**SrTiSnPbO6 (I-4): finding the biaxial strain in the (100) plane that gives the wanted volume per atom**

The question here is which biaxial strain in the (100) plane gives SrTiSnPbO6 (I-4) a volume per atom of 12.41 Å³, within 0.02 Å³. I calculated it with LDA in VASP 6.6.1. Runs are possible at -1.5, -0.75, 0, +0.75 and +1.5 % and at no other settings.

The first run, at 0 %, gives 12.31 Å³. The result so far is too low. Since stretching a crystal usually gives it more volume, I moved to +1.5 %, which gives 12.52 Å³. A straight line through the last two runs reaches the target at about +0.71 %. The nearest setting available is +0.75 %, which gives 12.41 Å³. The target of 12.41 Å³ is met within the tolerance, and the search stops.

For reference, I have collected all of these runs below in the order I ran them.

```
strain (%)  volume per atom (Å³)
0                          12.31
1.5                        12.52
0.75                       12.41
```